How the biaxial strain in the (100) plane controls the minimum direct gap of SiGeSnN4 (Pm)

For SiGeSnN4 (Pm), where does the minimum direct gap hit 1.54 eV, to within 0.01 eV, as we vary the biaxial strain in the (100) plane? We find out with PBEsol in VASP. Keep in mind, though, that runs are possible at -3.6, -2.4, -1.2 and 0 % and nowhere in between.

Our opening run at 0 % yields 1.69 eV. The first run lay at the limit of the available settings, and its value is too high. Of the settings left, -2.4 % is taken next. The result is 1.62 eV. We're heading in the right direction, just not far enough yet. Going on to -3.6 % gives 1.54 eV. This lands close enough to 1.54 eV, so we are done after three runs.